## Finding the pressure at which GeO2 (rutile) reaches a target volume per atom

The aim is to find the pressure at which the volume per atom of GeO2 (rutile) equals 9.407 Å³ to within 0.010 Å³. I use PBEsol calculations carried out with GPAW. The settings available to me were 0, 2, 4 and 8 GPa, and I have no results in between.

The initial run at 0 GPa gives a value of 9.485 Å³.

At this point my result was too high. It is known that pressure lowers the volume per atom, so the next setting I chose was 2 GPa, and it yielded 9.407 Å³. The result agrees with 9.407 Å³ within the tolerance, which concluded the search. In total I made two runs.